**Finding the biaxial strain in the (001) plane that gives CO2 (C2) a chosen volume per atom**

Our question: at what biaxial strain in the (001) plane does the volume per atom of CO2 (C2) reach 8.84 Å³, within 0.03 Å³? We answer it with PET-MAD-S 1.6+D3(BJ) calculations in UPET. Runs are possible at -4.5, -3, -1.5 and 0 %, and at no other setting.

Run one, at 0 %, gives 9.02 Å³. Physics tells us that stretching a crystal usually gives it more volume. The value is too high, so we step to −1.5 %. The result is 8.84 Å³. This is within the tolerance, and the search ends. In total we made two runs.